At what biaxial strain in the (001) plane does CsO (Immm) get a density of 4.597 g/cm³, within 0.010 g/cm³? Calculations with r2SCAN in GPAW 26.7.0 answer that. Runs were only possible at -1.2, 0, +1.2 and +2.4 %, so the answer is limited to those points.

At +2.4 %, the first calculation comes out at 4.516 g/cm³. Here the physics helps: stretching a crystal usually lowers its density. With the current value too low, the search moves to 0 %, giving 4.683 g/cm³.

Linearly, the last two runs point to about +1.2 %. I used +1.2 %, the nearest setting, and got 4.599 g/cm³. With that, the target is met within tolerance and no further runs are needed.

Here are all the runs described above, in the order I made them:

```
strain (%)	density (g/cm³)
2.4	4.516
0	4.683
1.2	4.599
```